Matching a target effective electron mass within crystals of four elements

I look for an effective electron mass of 0.33 mₑ, within 0.03 mₑ, among 9 crystals of four elements. Each candidate is calculated separately with revTPSS in VASP. The geometries come from an earlier PBE relaxation. Known minimum direct gaps of the candidates, from earlier calculations:

| candidate | structure | minimum direct gap (eV) |
|---|---|---|
| Al2GaBN4 | P3m1 | 3.244 |
| NaZr2BiO6 | P4mm | 2.863 |
| KLaTi2O6 | Amm2 | 2.557 |
| LuYSi2O7 | C2/m | 4.954 |
| BaSrHf2O6 | P4/mmm | 3.956 |
| AlGaSbAs | R3m | 0.456 |
| Mg2SiSnAs4 | C2 | 1.058 |
| La2LuYO6 | P3m1 | 3.663 |
| YScAl2O6 | P-3m1 | 4.103 |

Previous results for crystals of four elements link minimum direct gap and effective electron mass. Those with a larger minimum direct gap mostly have a larger effective electron mass, and I choose on that basis. The first calculation, for KLaTi2O6, gives 0.96 mₑ. Too high. Moving to a smaller minimum direct gap, the next choice is AlGaSbAs (0.456 eV), which yields 0.08 mₑ. The last two results, joined by a straight line, point to a minimum direct gap of about 1.053 eV. I pick Mg2SiSnAs4, at 1.058 eV, and get 0.10 mₑ. The search did not find the crystal. I expect its minimum direct gap to be between 1.058 eV and 2.557 eV, given the results so far and the rule that guided the search. No untried candidate lies in that window. The nearest was Mg2SiSnAs4, at 0.10 mₑ.